Selecting from crystals that contain chlorine a crystal of given basal-plane thermal expansion coefficient at 300 K

Calculations with UPET, using PET-OMAD-S, are performed candidate by candidate in order to find which of 10 crystals that contain chlorine has a basal-plane thermal expansion coefficient at 300 K of 21.50 ×10⁻⁶/K, within 0.70 ×10⁻⁶/K.

Earlier calculations give the Debye temperature of each candidate, as listed in the table below.

| candidate | elastic Debye temperature (K) |
|---|---|
| SrClF (P4/nmm) | 312.2 |
| Ca2PCl (R-3m) | 343.5 |
| PbClF (P4/nmm) | 202.3 |
| AlCl3 (R-3c) | 422.2 |
| BaClF (P4/nmm) | 237.1 |
| K2PtCl4 (P4/mmm) | 171.4 |
| BeCl2 (P3_121) | 310.4 |
| BaICl (P4/nmm) | 160.0 |
| Sr2NCl (R-3m) | 318.3 |
| Ca2NCl (R-3m) | 467.6 |

The choice is guided by earlier results for crystals that contain chlorine, in which the basal-plane thermal expansion coefficient at 300 K is mostly smaller where the Debye temperature is higher.

The first candidate is PbClF, whose basal-plane thermal expansion coefficient at 300 K comes out at 33.51 ×10⁻⁶/K. This is too high, so a crystal with a higher Debye temperature is taken next: Ca2PCl, whose Debye temperature is 343.5 K. It gives 21.62 ×10⁻⁶/K. As the value lies within the tolerance of the target, this crystal is the one sought, found after two runs.